The task is to find the biaxial strain in the (001) plane that gives Na2ScBiSb (P4/nmm) a density of states near the Fermi level of 0.897 states/eV per atom within 0.006 states/eV per atom. Each run is a PBEsol calculation in GPAW. Calculations can only be done at 0, +0.8, +1.6 and +2.4 %.

The first run is at 0 % and gives 0.817 states/eV per atom. The opening run was at the limit of the settings and gave too low a value. All other settings are therefore on the same side, and +1.6 % came next. It returned 0.881 states/eV per atom. The change was in the right direction but fell short, so I continued to +2.4 %, which gives 0.909 states/eV per atom. Settings +1.6 % and +2.4 % are neighbours, and their results enclose 0.897 states/eV per atom. Neither is close enough. The nearest result is 0.909 states/eV per atom, from +2.4 %. Drawing a straight line between the two, the target would be reached near +2.06 %.